### Search over strain along [110] under uniaxial stress for a chosen volume per atom of TiNi4As2 (P4_2/mnm)

At which strain along [110] under uniaxial stress does the volume per atom of TiNi4As2 (P4_2/mnm) come to 13.182 Å³, within 0.010 Å³? This was answered with MACE-MPA-0 calculations in MACE. Runs were possible only at -1.5, 0, +1.5 and +3 %.

The search started at -1.5 %, which gave 13.037 Å³. The value so far was too low. Since stretching a crystal usually gives it more volume, the next run used +1.5 %, which gave 13.184 Å³. The result fell inside the tolerance, so no further runs were made. The search took two runs.